Calculations with PBEsol (VASP) were used to establish which biaxial strain in the (001) plane brings the minimum direct gap of HfTiO4 (I-4m2) to 2.57 eV, with a tolerance of 0.01 eV. At -1, 0, +1 and +2 %, and at no other setting, runs could be performed.

Starting at 0 %, the calculation yields 2.51 eV. To see which way to move from a value that is too low, the setting is changed to −1 %, where the result is 2.57 eV. The result meets the target of 2.57 eV within the tolerance, which ends the search.